Target longitudinal speed of sound among crystals that contain niobium

Which of 11 crystals that contain niobium has a longitudinal speed of sound of 7.035 km/s, within 0.100 km/s? Longitudinal speed of sound is calculated for one candidate at a time with PBEsol in VASP 6.6.1. Table: mean nearest-neighbour distance per candidate, from earlier calculations.

```
candidate  structure  mean nearest-neighbour distance (Å)
NbMoSi4         Cmmm                                 2.64
Nb2Si2CN        P4mm                                 2.05
Nb4Si2CN       P-3m1                                 2.30
NbW2          I4/mmm                                 2.75
Ba2ZrNbO6      Fm-3m                                 2.21
TiNbB           P3m1                                 2.22
TiNbGe2         Cmmm                                 2.60
Nb4AlSiN2      P-6m2                                 2.32
TiNbN2         P-6m2                                 2.14
NbAs          I4_1md                                 2.60
Nb6SiPb         Pm-3                                 2.59
```

Earlier results for crystals that contain niobium show that those with a larger mean nearest-neighbour distance mostly have a lower longitudinal speed of sound. This guides the choice of candidates.

1. Candidate 1: TiNbN2, result 8.939 km/s.
2. This is too high, so a crystal with a larger mean nearest-neighbour distance is next: TiNbGe2, with 2.60 Å. It gives 5.567 km/s.
3. A straight line through the last two results puts the target at a mean nearest-neighbour distance of about 2.40 Å. Of the candidates left, Nb4AlSiN2 comes nearest, at 2.32 Å, and it gives 6.990 km/s.

The result matches 7.035 km/s, so this crystal is the one sought. The search ends after three runs.